The task is to find, among 10 crystals that contain niobium, one with a band gap of 4.272 eV, to within 0.200 eV. Each candidate is calculated separately with HSE06 in VASP 6.6.1. The crystal structures were relaxed beforehand with PBEsol, a different method from the one used for the values here. The mean atomic mass of each candidate is already known and is listed in the table below.

| candidate | mean atomic mass (u) |
|---|---|
| Nb2NiO6 (P4_2/mnm) | 37.8 |
| Li2NbBiO6 (R-3) | 41.2 |
| ScNbSn2O6 (P4/mmm) | 47.1 |
| TaNbAg2O6 (R3) | 58.6 |
| LiNbS3 (Amm2) | 39.2 |
| Li2TaNbO6 (C2) | 38.4 |
| NbP (P6_3/mmc) | 61.9 |
| NbAlO4 (P2_12_12) | 30.6 |
| Nb4Fe3RuSb4 (P-43m) | 93.9 |
| NbGaF8 (Cmmm) | 31.5 |

Earlier data on crystals that contain niobium show a tendency that helps here. Those with a higher mean atomic mass mostly have a smaller band gap, and the next candidate is chosen accordingly.

The search starts with NbGaF8, which gives 5.449 eV. The value is too high. A higher mean atomic mass should help, so Li2NbBiO6 (41.2 u) is next. Its result is 2.809 eV. Joining the last two results by a straight line, the target falls at a mean atomic mass of roughly 35.8 u. Among those left, Nb2NiO6 with 37.8 u is nearest, and its result is 3.451 eV. No crystal was found. Taken together, the computed values and the search rule indicate that the wanted mean atomic mass lies between 31.5 u and 37.8 u. None of the candidates not yet computed falls there. Of the crystals computed, Nb2NiO6 came closest, with 3.451 eV.